We want to find the strain along [1-100] under uniaxial stress that brings the volume per atom of TaWTe2Se2 (P-6m2) to 23.54 Å³, give or take 0.02 Å³, using rev-vdW-DF2 in VASP. Runs can be done at -0.8, 0, +0.8 and +1.6 %, but not at any setting in between or beyond.

At 0 %, the first result is 23.65 Å³. So far the value is too high. Since stretching a crystal usually gives it more volume, the next setting to try is -0.8 %, which gives 23.54 Å³. This result is close enough, so no further runs are needed.